Target: a band gap of 6.72 eV for LiCl (rock salt), give or take 0.01 eV. The setting to find is the pressure. Calculations are done with PBEsol in VASP. The available settings are 0, 2.5, 5 and 7.5 GPa. There are no runs at any other setting.

At 0 GPa, the result is 6.37 eV.

Too low at an extreme setting means the search can only move one way. The next run uses 5 GPa and returns 6.69 eV.

Closer, but not there yet. Further in the same direction, at 7.5 GPa, we get 6.72 eV.

This lies within the tolerance of the target, and the search is done.